Which of 12 films with (11-20) faces has an ionisation energy of 5.27 eV, within 0.05 eV? I calculate the ionisation energy with PBE+D3(BJ) in CP2K, one candidate at a time. All structures come from an earlier relaxation with PBE. I start from the band gap of each candidate, known from earlier calculations:

| candidate | crystal structure | film | band gap (eV) |
|---|---|---|---|
| In2TeC(11-20) | R3m | 6.0 Å | 0.28 |
| GaIn4Sb5(11-20) | R3m | 4.6 Å | 1.03 |
| CsBiF6(11-20) | R-3 | 12.4 Å | 2.66 |
| Cs2O(11-20) | R-3m | 6.4 Å | 0.62 |
| GaInAsN(11-20) | R3m | 5.6 Å | 0.17 |
| Al3Ga2SbAs4(11-20) | R3m | 6.2 Å | 0.28 |
| GeSn4C3(11-20) | R3m | 7.5 Å | 0.40 |
| SiPbC2(11-20) | P3m1 | 6.8 Å | 0.39 |
| GaIn2SbAs2(11-20) | P3m1 | 8.8 Å | 0.79 |
| AuSbTe2(11-20) | R3m | 4.1 Å | 0.15 |
| HgZnTe2(11-20) | R3m | 4.5 Å | 1.65 |
| Ga3SbAs2(11-20) | P3m1 | 6.3 Å | 0.30 |

Earlier results for films with (11-20) faces show that those with a larger band gap mostly have a higher ionisation energy. I use this to guide my choice. First I calculate Cs2O(11-20), which gives 2.22 eV. The value falls short of the target, so I move to HgZnTe2(11-20), whose band gap of 1.65 eV is larger. The calculation gives 5.24 eV. So this is the crystal the search was after, and I stop here.